### Finding the biaxial strain in the (001) plane that gives Si3GeO8 (C2/m) a chosen band gap

For Si3GeO8 (C2/m), we look for the biaxial strain in the (001) plane that gives a band gap of 4.205 eV, to within 0.030 eV. Each run is a PBEsol calculation in Quantum ESPRESSO. We can carry out runs at -2.4, -1.6, -0.8 and 0 % and at no other settings.

At 0 %, the starting point, the result is 3.870 eV. Starting at an end of the range gave a value that was too low. That leaves a single direction to search in, and the next choice is -1.6 %. It yields 4.206 eV.

This is within the tolerance, and the search ends here after two runs. For exactly 4.205 eV, interpolation between the runs suggests a setting of about -1.595 %.